### Matching a target formation energy within crystals of space group I-4m2

To find which of 12 crystals of space group I-4m2 has a formation energy of -0.781 eV/atom within 0.090 eV/atom, candidates are calculated one at a time with PBE in CP2K.

Earlier calculations give the volume per atom of each candidate, as listed below.

```
candidate   volume per atom (Å³)
ZrHf2TiN4                 11.353
TiSi2SnO8                 10.582
Al2InSbAs2                27.754
GaGeSbS4                  21.663
Al8Sb4AsP3                25.688
RbCd2AsTe                 38.980
LaTaSi2O8                 12.071
Al2GaAs3                  23.648
HfTi2TaN4                 10.380
Zn3SeS2                   21.378
GeBiSbS4                  24.800
NbNiSi2                   13.645
```

In earlier results for crystals of space group I-4m2, volume per atom and formation energy have mostly risen together, a larger volume per atom going with a higher formation energy. This helps decide which candidate to try.

First, HfTi2TaN4 is calculated. Its formation energy is -1.648 eV/atom. Since the value is too low, the search turns to a larger volume per atom, choosing Zn3SeS2 (21.378 Å³). It gives -0.820 eV/atom. With this result the target is met, and the search among the crystals is complete.